Which biaxial strain in the (110) plane brings the mean nearest-neighbour distance of CaLaAlO4 (I4mm) to 2.11 Å, within 0.01 Å? Calculations with MACE-MPA-0, carried out in MACE 0.3.16, settle this. Only the settings 0, +1, +2 and +3 % can be computed.

Starting at 0 %, we obtain 2.06 Å. The value so far is too low. It is known that stretching a crystal usually moves its atoms apart. The next setting is therefore +2 %, on the side this points to. It gives 2.09 Å. A linear estimate from the last two runs puts the target near +3.3 %. We run at +3 %, the closest available setting, and obtain 2.11 Å. This meets the target of 2.11 Å within the tolerance. The search stops after three runs.